Among 10 crystals of space group C2/m, one is wanted with a volume per atom of 26.2 Å³, give or take 0.9 Å³. The volume per atom comes from r2SCAN+D3(BJ) calculations in the unnamed plane-wave code, run for one candidate at a time.

The mean atomic mass of each candidate is already known and listed below.

| candidate | mean atomic mass (u) |
|---|---|
| Y2Si2O7 | 31.45 |
| TiSn2Te2S4 | 74.30 |
| BiCl | 122.22 |
| BiI | 167.94 |
| HfPtS4 | 83.64 |
| InSe | 96.90 |
| BiBr | 144.44 |
| Al2Ga2SnO8 | 33.85 |
| SbS2 | 61.96 |
| HfTiSe4 | 90.37 |

Earlier results for crystals of space group C2/m show that those with a higher mean atomic mass mostly have a larger volume per atom, which helps guide the choice.

1. A first calculation for SbS2 yields a volume per atom of 23.2 Å³.
2. To bring the value up, a crystal with a higher mean atomic mass is needed. TiSn2Te2S4, with a mean atomic mass of 74.30 u, gives 25.9 Å³.

So this is the crystal in question, and the search stops after two runs.